Question: at which biaxial strain in the (001) plane does the minimum direct gap of AlGa2As3 (Imm2) reach 1.78 eV, within 0.02 eV? Answered with GLLB-SC calculations in GPAW 26.7.0. Structures were relaxed beforehand with PBEsol. Only the settings -2, -1, 0, +1 and +2 % are open for runs.

Initial setting 0 % gives 1.73 eV. This is too low, but one point gives no direction. Trying -2 %, which gives 1.82 eV.

A straight line through the last two runs reaches the target at about -1.1 %. Nearest available setting: -1 %, giving 1.78 eV. That is near enough to 1.78 eV, so the search ends after three runs.

The table gives every run in the order it was carried out.

| strain (%) | minimum direct gap (eV) |
|---|---|
| 0 | 1.73 |
| -2 | 1.82 |
| -1 | 1.78 |